At which biaxial strain in the (0001) plane does the mean nearest-neighbour distance of AlGa2As2N (P3m1) come to 2.188 Å, within 0.001 Å? This was determined from PET-OMAD-S calculations performed in UPET. Runs are available at -1.5, -0.75, 0, +0.75 and +1.5 % and at no other settings.

The first run was performed at 0 % and gave 2.181 Å. It is known that stretching a crystal usually moves its atoms apart. With the current value too low, the search moved to +1.5 %, where the result was 2.194 Å.

The last two results, joined by a straight line, point to about +0.81 %. A calculation at the nearest available setting, +0.75 %, gave 2.188 Å. The result is within the tolerance, and no further runs were needed. In total the search took three runs.